Which of 11 crystals that contain phosphorus has a band gap of 0.6 eV, within 0.1 eV? We calculate the band gap with rSCAN in GPAW 26.7.0, one candidate at a time. Geometry: relaxed with PBE before the calculations shown here. The mean atomic mass is already known for each candidate. The table lists it.

\begin{tabular}{lr}
\hline
candidate & mean atomic mass (u) \\
\hline
Co2ReWP2 (Pmn2\_1) & 92 \\
Li5HfP3 (C2/c) & 34 \\
Al2SbP (P-4m2) & 52 \\
AlGaSbP (R3m) & 62 \\
Al8SbP7 (Cm) & 35 \\
Ga8SbP7 (Cm) & 56 \\
Sb2AsP (P-4m2) & 87 \\
Al3SbP2 (P3m1) & 44 \\
LiBeP (P4/nmm) & 16 \\
Al3Ga2SbAs2P2 (Cm) & 55 \\
Al2AsP (P-4m2) & 40 \\
\hline
\end{tabular}

Among crystals that contain phosphorus, earlier results link mean atomic mass and band gap: those with a higher mean atomic mass mostly have a smaller band gap. This helps us pick. We calculate Al3Ga2SbAs2P2 first. It gives 1.1 eV. The result is above the target. Next: a crystal with a higher mean atomic mass, namely AlGaSbP (62 u). Result: 0.0 eV. A straight line through the last two results puts the target at a mean atomic mass of about 58 u. Of the remaining candidates, Ga8SbP7 comes nearest (56 u). It gives 0.6 eV. So this is the crystal we were looking for.